# Search among films with (0001) faces that contain cobalt for a target work function

A work function of 4.38 eV, to within 0.02 eV, is the aim of a search among 11 films with (0001) faces that contain cobalt. Candidates are calculated one at a time with PBE in the unnamed code.

The candidates are listed below together with their mean nearest-neighbour distance, taken from earlier calculations.

```
candidate      crystal structure                     film  mean nearest-neighbour distance (Å)
Fe3Co2(0001)                R-3m                    4.1 Å                                2.304
MnFe3Co(0001)                  –   8 Å, Mn at the surface                                2.420
Fe3CoPd(0001)                  –   8 Å, Pd at the surface                                2.436
Co5Ni2(0001)                   –  14 Å, Ni at the surface                                2.464
Co(0001)                     hcp                    6.0 Å                                2.449
Co3W(0001)              P6_3/mmc                    4.1 Å                                2.390
TiCoO3(0001)                 R-3                   14.0 Å                                1.905
Fe2Co5(0001)                   –  14 Å, Fe at the surface                                2.472
Co5Ag2(0001)                   –  14 Å, Ag at the surface                                2.455
Co3Mo(0001)             P6_3/mmc                    6.1 Å                                2.475
Fe3CoNi(0001)                  –   8 Å, Ni at the surface                                2.384
```

It is known from earlier results for films with (0001) faces that contain cobalt that the work function is mostly larger when the mean nearest-neighbour distance is larger. The search is directed accordingly.

Co(0001) is calculated first and yields 4.99 eV. Since the target has been exceeded, Fe3Co2(0001) is chosen for its smaller mean nearest-neighbour distance of 2.304 Å, and it gives 4.38 eV. The target value of 4.38 eV is reached with this crystal, after two runs in total.